Among 9 films that contain sulfur, we seek one whose electron affinity equals 3.35 eV within 0.06 eV. The electron affinity is computed with PBE in SIESTA, for a single candidate per run. Structural relaxation was done beforehand, with PBEsol. Earlier calculations already give the band gap for every candidate. These values are collected in the following table.

```json
[
  {"candidate": "Lu2S3(0001)", "crystal structure": "R-3c", "film": "12.0 Å", "band gap (eV)": 2.160},
  {"candidate": "CrAgS2(11-20)", "crystal structure": "R3m", "film": "6.9 Å", "band gap (eV)": 0.154},
  {"candidate": "Ga2S3(010)", "crystal structure": "Cc", "film": "9.6 Å", "band gap (eV)": 2.067},
  {"candidate": "RbLiS(100)", "crystal structure": "P4/nmm", "film": "10.9 Å", "band gap (eV)": 2.474},
  {"candidate": "CuAsS(010)", "crystal structure": "Pnma", "film": "5.6 Å", "band gap (eV)": 0.958},
  {"candidate": "Mg2Zn2CdS5(11-20)", "crystal structure": "R3m", "film": "5.9 Å", "band gap (eV)": 2.865},
  {"candidate": "KNa2SbS4(001)", "crystal structure": "I-42m", "film": "3.9 Å", "band gap (eV)": 2.455},
  {"candidate": "Zn5TeSe2S2(11-20)", "crystal structure": "R3m", "film": "6.0 Å", "band gap (eV)": 2.420},
  {"candidate": "Zn3Hg2SeS4(11-20)", "crystal structure": "R3m", "film": "4.0 Å", "band gap (eV)": 2.500}
]
```

Previous results for films that contain sulfur suggest a rule we can use here: a larger band gap mostly comes with a smaller electron affinity. We pick candidates accordingly. We begin with KNa2SbS4(001). Result: 3.50 eV. The value exceeds the target. A candidate with a larger band gap is Zn3Hg2SeS4(11-20) (2.500 eV), and its result is 3.38 eV. Hence this crystal is the one we set out to find, and the search ends.